**Finding the pressure that gives Mn2Ni2N (Cmmm) a set volume per atom**

At which pressure does the volume per atom of Mn2Ni2N (Cmmm) come to 10.55 Å³, within 0.03 Å³? We find out with PBE in VASP. We restrict the search to the settings we can compute, which are 0, 3, 6 and 12 GPa.

We start at 0 GPa. The result is 10.71 Å³.

Our current result is too high. Because pressure lowers the volume per atom, we choose 3 GPa next. That run gives 10.54 Å³. The result is within the tolerance, so no further run is needed.